# A search over number of layers for a given band gap in SnS2 (CdI2 type)

To see at which number of layers SnS2 (CdI2 type) attains a band gap of 2.305 eV, within 0.010 eV, we run a sequence of calculations with HSE06@PBE in GPAW. The crystal structures were relaxed beforehand with PBE+D3(BJ). The calculations are limited to a fixed set of settings, namely 1, 2, 3 and 5 layers, and no values in between are available.

At 5 layers, the starting point, the result is 2.185 eV. The first run used a setting at one end of the available range, and its value came out too low. Only settings on one side remain, so the next run uses 3 layers. It gives 2.248 eV. The last step went the right way but not far enough, so we go on to 2 layers. This gives 2.299 eV. This result is within the tolerance, so the search is finished.